This search looks among 14 crystals that contain gallium for a minimum direct gap of 2.198 eV within 0.200 eV. Candidates are taken one by one, and each is calculated with GLLB-SC in GPAW 26.7.0. Before these calculations, all structures were relaxed with a different method, LDA. The mean atomic mass of each candidate is already known and is listed below.

```
candidate,structure,mean atomic mass (u)
Ga2InAs3,Imm2,80
GaAs,wurtzite,72
AlGa3Sb4,Amm2,90
GaAlP2,P-4m2,40
Ga2AsP,Pm,61
Ga3InO6,R3,42
AlGa6InAs6P2,Cm,67
GaAlAs2,Pmc2_1,62
YAlGa2N4,Pm,39
Sc2AlGaO6,P-6m2,28
MgGa2O4,spinel,33
Ga3AlN4,P3m1,37
GaAlSb2,R3m,85
GaBP2,R3m,36
```

For crystals that contain gallium, earlier results suggest that the minimum direct gap is mostly smaller where the mean atomic mass is higher. We use this as a guide.

The search begins with AlGa6InAs6P2, for which the minimum direct gap is 1.400 eV. Since the result is below the target, the next candidate should have a lower mean atomic mass. We choose GaAlAs2 (62 u), which gives 1.945 eV. From a straight line through the two most recent results, the target corresponds to a mean atomic mass of about 60 u. The closest remaining crystal is Ga2AsP (61 u), with a result of 2.104 eV. This crystal meets the target within the tolerance, and no further candidates need to be checked.